Among 11 crystals that contain nitrogen, one with a longitudinal speed of sound of 5.6 km/s (tolerance 0.1 km/s) is wanted. Candidates are calculated singly with PET-OMat-S in UPET. The candidates and their known mean atomic masses are listed here.

| candidate | structure | mean atomic mass (u) |
|---|---|---|
| Hf5TaN6 | P2/m | 96.45 |
| VCrN2 | P6_3/mmc | 32.74 |
| ZrHf2Si3N8 | P1 | 46.04 |
| ZrHfVN3 | P3m1 | 60.45 |
| Ta3NbN4 | C2/m | 86.47 |
| Hf2Ti3C2N3 | R3m | 56.66 |
| Zr3Hf3N8 | R-3m | 65.80 |
| AlB2PN2 | P3m1 | 17.93 |
| Al5Ga2InAs2N6 | Imm2 | 38.94 |
| Mg3CdSi2Ge2N8 | P1 | 31.18 |
| NbMoN2 | P6_3/mmc | 54.22 |

Earlier results for crystals that contain nitrogen show that those with a higher mean atomic mass mostly have a lower longitudinal speed of sound. This guides the choice of the next candidate. First, Mg3CdSi2Ge2N8 is calculated, giving a longitudinal speed of sound of 7.9 km/s. Too high. The next candidate, Zr3Hf3N8, has a higher mean atomic mass of 65.80 u and gives 6.1 km/s. The result is above the target. We move to a higher mean atomic mass and try Ta3NbN4 (86.47 u), which gives 6.6 km/s. Contrary to the rule of thumb, Ta3NbN4 moved the result away from the target. The mean atomic mass alone does not decide. Since the value is too high, we choose Hf5TaN6, whose mean atomic mass is higher at 96.45 u. The result is 5.6 km/s. It is the crystal that was looked for, found after four runs.